Tuning the density of states near the Fermi level of Ti2Ag (I4/mmm) by biaxial strain in the (001) plane

The aim here is to find the biaxial strain in the (001) plane at which the density of states near the Fermi level of Ti2Ag (I4/mmm) reaches 0.60 states/eV per atom, within 0.01 states/eV per atom. The calculations use PBEsol in the unnamed plane-wave code. The settings available for the runs were -1.5, 0, +1.5 and +3 %, and no others.

Our first run is at +3 %, and it comes out at 0.52 states/eV per atom.

Our first run used the outermost setting there is, and the value it gave is too low. That leaves just one side to explore, so we move on to 0 %, which yields 0.71 states/eV per atom.

A linear estimate from the last two runs puts the target near +1.7 %, so we run at +1.5 %, the closest setting available, and get 0.60 states/eV per atom.

The result is within the tolerance, so the search is complete after three runs in total.